At which biaxial strain in the (001) plane does the volume per atom of Si2GeSn (P-4m2) come to 25.189 Å³, within 0.040 Å³? The search answers this with GFN1-xTB calculations in tblite 0.8.0. Calculations are available only at -1.2, 0, +1.2 and +2.4 %.

A first calculation at 0 % yields 24.942 Å³.

A result that is too low calls for a change of setting. The change is chosen because stretching a crystal usually gives it more volume. +1.2 % is taken next. It yields 25.175 Å³. The tolerance is met. The search took two runs in total.